For PtRu2 (Immm), we look for the thickness of a film with (001) faces that brings the mean nearest-neighbour distance to 2.6215 Å, within 0.0060 Å. The runs are done with PET-MAD-S 1.6 in UPET. Runs can only be done at 4.1, 8.2, 12.2 and 16.3 Å. Nothing in between is available.

The first run, at 8.2 Å, gives 2.5750 Å. The first value lies below the target. Which way to move is not yet known, so a second run follows at 16.3 Å, with 2.6340 Å.

With the target bracketed by 8.2 Å and 16.3 Å, the next setting is 12.2 Å. The result is 2.6196 Å. The target of 2.6215 Å is met within the tolerance, and the search finishes after three runs.

Each run described in this section is given in the table, ordered by when it was made.

```
thickness (Å)  mean nearest-neighbour distance (Å)
8.2                                         2.5750
16.3                                        2.6340
12.2                                        2.6196
```